To find a volume per atom of 21.1 Å³, within 0.6 Å³, among 10 crystals that contain sulfur, we evaluate the candidates one at a time with PBE+U in VASP.

For every candidate, the mean atomic mass is available beforehand and appears in the table below.

```
candidate          mean atomic mass (u)
Gd5AgS8 (I-4)                      82.2
Na2FeS2O8 (C2/c)                   22.6
Fe2SO4 (P2_1/c)                    29.7
RbGdSiS4 (P2_1)                    57.0
LiEuB3S6 (Cc)                      34.9
VSO5 (Pnma)                        23.3
CsGdMgS3 (Cmcm)                    68.4
Na6ZnS4 (P6_3mc)                   30.1
BaEuSnS4 (P2_1/c)                  76.6
Cr2SO6 (P4_2/mnm)                  25.8
```

Earlier results indicate that, within crystals that contain sulfur, the volume per atom is mostly larger where the mean atomic mass is higher. This trend guides the selection. For the first candidate, Na2FeS2O8, the calculation gives 12.8 Å³. The value lies below the target, and RbGdSiS4, with a higher mean atomic mass of 57.0 u, comes next. The calculation yields 27.0 Å³. Since the value is too high, the search moves to LiEuB3S6, whose mean atomic mass is lower at 34.9 u. Its result is 21.5 Å³. This meets the target of 21.1 Å³, so this crystal is the one sought.